At which strain along [11-20] under uniaxial stress does the volume per atom of Si3Sn (R3m) come to 23.852 Å³, within 0.010 Å³? We answer this with AM05 calculations in SIESTA. Calculations are available only at 0, +0.5, +1 and +1.5 %.

At 0 %, the first calculation yields 23.682 Å³. It is known that stretching a crystal usually gives it more volume. As the result was too low, the search moved to +1 % and obtained 23.818 Å³.

We continue in the same direction to +1.5 %, since the previous step did not go far enough. This gives 23.883 Å³. Although 23.852 Å³ falls between the results for the adjacent settings +1 % and +1.5 %, neither lies within the tolerance. The closest result is 23.883 Å³, from +1.5 %. A linear estimate between the two places the target at about +1.26 %.

For reference, the table gives all runs in the sequence in which they were performed.

<table>
<tr><th>strain (%)</th><th>volume per atom (Å³)</th></tr>
<tr><td>0</td><td>23.682</td></tr>
<tr><td>1</td><td>23.818</td></tr>
<tr><td>1.5</td><td>23.883</td></tr>
</table>